## Finding a crystal with the right formation energy among crystals of space group P-4m2

Which of 8 crystals of space group P-4m2 has a formation energy of -0.056 eV/atom, within 0.010 eV/atom? We calculate the formation energy with PBEsol+D3 in SIESTA, one candidate at a time.

The following table collects the mean nearest-neighbour distance of each candidate from earlier calculations.

| candidate | mean nearest-neighbour distance (Å) |
|---|---|
| AlGa3P4 | 2.3590 |
| GaIn3Bi2As2 | 2.6915 |
| In4SbAsP2 | 2.6050 |
| In2AsP | 2.5723 |
| GaIn3Sb2As2 | 2.6553 |
| Ga3AlAs4 | 2.4556 |
| AlGa3Sb4 | 2.6515 |
| In2SbP | 2.6371 |

Among crystals of space group P-4m2, earlier results show that the formation energy is mostly higher when the mean nearest-neighbour distance is larger. This guides our choice of candidate. First up is GaIn3Sb2As2, for which we obtain -0.144 eV/atom. To bring the value up toward the target, we try GaIn3Bi2As2, with a larger mean nearest-neighbour distance of 2.6915 Å. The result is -0.053 eV/atom. This crystal matches the target closely enough, and the search is complete.